At which pressure does the change in volume per atom of Zr2HfNb2N5 (R3m) come to -1.281 %, within 0.200 %? To answer this, r2SCAN calculations are run in VASP at several settings. Only the settings 4, 8, 12 and 16 GPa can be computed.

The starting point is 8 GPa, and the result there is -2.597 %.

This is below the target, and a single run does not show which way to move, so a second run is made at 12 GPa. It gives -3.767 %.

From the last two runs, a linear estimate puts the target at about 3.5 GPa. The run is made at 4 GPa, the nearest available setting, and gives -1.345 %.

With this result inside the tolerance, the workflow stops, having used three runs in total.

Here is the complete set of runs from this workflow, arranged by the order of execution.

| pressure (GPa) | change in volume (%) |
|---|---|
| 8 | -2.597 |
| 12 | -3.767 |
| 4 | -1.345 |